## Matching a required minimum direct gap across crystals of space group Pnma that contain oxygen

Using GLLB-SC in GPAW 26.7.0, we calculated the minimum direct gap for one candidate at a time in order to find which of 12 crystals of space group Pnma that contain oxygen reaches 4.063 eV within 0.200 eV. The structures were not relaxed in this step but had already been optimised with r2SCAN. The following table gives the known mean atomic mass of each candidate.

```
candidate  mean atomic mass (u)
K2ZrO3                     36.2
LiTaO3                     47.2
KClO3                      24.5
TaVO5                      44.6
KTaO3                      53.6
HfO2                       70.2
SrSnO3                     50.9
Mg2SiO4                    20.1
NaTaO3                     50.4
Ca2SiO4                    24.6
ZnSnO3                     46.4
MgSnO3                     38.2
```

The selection relied on a trend seen in earlier results for crystals of space group Pnma that contain oxygen, in which a higher mean atomic mass usually accompanies a smaller minimum direct gap.

The search started with Ca2SiO4, yielding 8.369 eV.

Since the value was too high, SrSnO3 was calculated next, its mean atomic mass of 50.9 u being higher. The result was 4.054 eV.

This crystal thus satisfies the target of 4.063 eV and concludes the search.